At which pressure does the lattice parameter b of W5Mo3 (P2) hit 8.892 Å, within 0.007 Å? We find out by running r2SCAN calculations in GPAW. The choice is restricted to the settings we can actually run, which are 0, 4, 8, 12 and 16 GPa.

Starting point: 0 GPa, which gives 8.966 Å. So far the result is too high. We know that pressure usually shortens the lattice parameters, so that points to 4 GPa as the next setting. It gives 8.928 Å. The straight line through the two most recent runs hits the target around 7.8 GPa. At 8 GPa, the nearest available setting, we get 8.892 Å. The search ends here, since this is within the tolerance. Total: three runs.